Target: a maximum atomic spin moment of 3.059 μB, within 0.050 μB, among 8 crystals that contain arsenic. Each candidate is calculated in turn with rSCAN in VASP. Prior to the calculations, each structure was relaxed with PBEsol. For each candidate, the density of states near the Fermi level is already known from earlier calculations:

```
candidate          DOS within 0.2 eV of the Fermi level (states/eV per atom)
Cr2AlAs (P2_1)                                                         0.800
CrAs2O6 (P-31m)                                                        0.326
RbSrFe4As4 (C2/m)                                                      0.571
FeAs (NiAs type)                                                       0.923
CsSrFe4As4 (C2/m)                                                      0.588
LiLaVAs2 (Pmmm)                                                        0.468
MnAs (NiAs type)                                                       0.472
Ca3TiAs2C (P-6m2)                                                      0.501
```

Guided by earlier results for crystals that contain arsenic, where a higher density of states near the Fermi level mostly came with a smaller maximum atomic spin moment, the search picks candidates accordingly.

A first calculation for Cr2AlAs returns 1.962 μB.

That is too low, so a crystal with a lower density of states near the Fermi level is next: Ca3TiAs2C, with a density of states near the Fermi level of 0.501 states/eV per atom. It gives 0.757 μB.

Contrary to the trend, Ca3TiAs2C moves the result away from the target. The search proceeds with density of states near the Fermi level as a rough guide only. With the result too low, the search moves to CrAs2O6, whose density of states near the Fermi level is 0.326 states/eV per atom, a lower value. It yields 3.046 μB.

Target of 3.059 μB met. This crystal is the one the search was after.